The question is which biaxial strain in the (0001) plane brings the volume per atom of Mg2TiGeO6 (R3) to 10.184 Å³, within 0.020 Å³. It is answered with PBE in VASP. The data set covers -1.6, -0.8, 0, +0.8 and +1.6 % and no other settings.

The first run, at 0 %, gives 10.300 Å³.

The current value is too high. The next setting is -0.8 %, because stretching a crystal usually gives it more volume. The result is 10.186 Å³. This matches the target of 10.184 Å³ within the tolerance. The search stops after two runs.